Calculations with HSE06 in the unnamed code are made for one candidate at a time to find which of 8 crystals that contain gallium has an effective electron mass of 0.320 mₑ to within 0.010 mₑ.

The minimum direct gap of each candidate is known from earlier calculations and is listed below.

\begin{tabular}{lr}
\hline
candidate & minimum direct gap (eV) \\
\hline
ScGaB2O6 (R-3) & 6.67 \\
GaAlAs2 (P3m1) & 1.62 \\
Ga6SbAsP4 (C222) & 1.52 \\
GaIn2AsP2 (Cm) & 1.20 \\
GaAlSb2 (P3m1) & 0.89 \\
ScAlGa2O6 (C2/m) & 3.61 \\
GaAlP2 (P3m1) & 2.39 \\
ScGa3C3 (P6\_3/mmc) & 2.47 \\
\hline
\end{tabular}

In earlier results for crystals that contain gallium, minimum direct gaps and effective electron masses mostly moved in the same direction: a larger minimum direct gap, a larger effective electron mass. This trend guides the selection here.

The search begins with Ga6SbAsP4, for which the result is 0.139 mₑ.

This is too low, so a crystal with a larger minimum direct gap is next: GaAlP2, with 2.39 eV. It gives 0.318 mₑ.

GaAlP2 meets the target with 0.318 mₑ, after two runs.